Selecting from zinc-doped crystals by substitution energy

Find which of 12 zinc-doped crystals has a substitution energy within 0.100 eV of 3.183 eV. Each candidate is calculated in turn, using SevenNet-0 in SevenNet 0.13.0.

Earlier calculations give the change in volume per atom of each candidate, listed below.

| candidate | crystal structure | defect | change in volume (%) |
|---|---|---|---|
| LiAl10CuO16 | P2/m | Zn-doped, cell of 28 atoms | 1.419 |
| Hf8Al3Ge | P422 | Zn-doped, cell of 24 atoms | -0.732 |
| Al2Au | antifluorite | Zn-doped, cell of 48 atoms | -0.152 |
| Al2O3 | R3m | Zn-doped, cell of 35 atoms | 1.807 |
| Ga2InAs2P | P3m1 | Zn-doped, cell of 24 atoms | -2.280 |
| Co2NiSi6 | P-3m1 | Zn-doped, cell of 36 atoms | 0.210 |
| Ga3InAs4 | P-43m | Zn-doped, cell of 32 atoms | 0.006 |
| Al2B3P5 | R3m | Zn-doped, cell of 30 atoms | -0.403 |
| InAs | zinc blende | Zn-doped, cell of 32 atoms | -1.637 |
| AlGa2As3 | P6_3mc | Zn-doped, cell of 36 atoms | 0.007 |
| AlNi6Cu | P4/mmm | Zn-doped, cell of 32 atoms | 0.490 |
| AlInS3 | R32 | Zn-doped, cell of 30 atoms | 1.490 |

For zinc-doped crystals, earlier results show the substitution energy is mostly higher where the change in volume per atom is larger. That points the way.

We begin with Zn-doped Co2NiSi6, which gives 0.415 eV. The value is too low. Moving to a larger change in volume per atom, Zn-doped Al2O3 (1.807 %) gives 4.616 eV. A straight line through the last two results puts the target at a change in volume per atom of about 1.262 %. Of those left, Zn-doped LiAl10CuO16 is nearest (1.419 %) and gives 3.183 eV. This crystal therefore meets the requirement, which ends the search.